# Finding the biaxial strain in the (11-20) plane at which ZnTe (P6_422) reaches a target minimum direct gap

This workflow looks for the biaxial strain in the (11-20) plane that brings the minimum direct gap of ZnTe (P6_422) to 0.498 eV, allowing a deviation of 0.007 eV, and answers the question with PBEsol calculations in GPAW. No runs can be made between the listed settings, which are -3.6, -2.4, -1.2 and 0 %.

The search begins at -1.2 %, where the calculation gives 0.469 eV. This is too low, and a single run does not show which way the setting should move, so a second run follows at 0 %. It gives 0.494 eV. This meets the target within the allowed tolerance, and the search ends with two runs in total.